The task is to find a crystal among 10 crystals of space group P6_3/mmc whose formation energy is -3.138 eV/atom. A deviation of 0.100 eV/atom is allowed. We calculate one candidate after another with LDA in Quantum ESPRESSO. Earlier calculations give the mean nearest-neighbour distance of every candidate. These values are listed below.

\begin{tabular}{lr}
\hline
candidate & mean nearest-neighbour distance (Å) \\
\hline
Li2CuAs & 2.4518 \\
TaC & 2.1162 \\
ScGaO3 & 1.9434 \\
ScMn2 & 2.4985 \\
SrO & 2.4200 \\
ZrMn2 & 2.5279 \\
Li2CuSb & 2.5818 \\
LiAgO & 2.0670 \\
Ru3Mo & 2.6490 \\
MoN & 2.1338 \\
\hline
\end{tabular}

The choice is guided by earlier results for crystals of space group P6_3/mmc. In those, the mean nearest-neighbour distance and the formation energy mostly increase together. A larger mean nearest-neighbour distance therefore points to a higher formation energy. The first candidate is Li2CuAs. Its formation energy comes out as -0.546 eV/atom. This is too high. So we pick a crystal with a smaller mean nearest-neighbour distance: ScGaO3, with 1.9434 Å. It gives -3.071 eV/atom. This is the crystal we were looking for. The search stops here.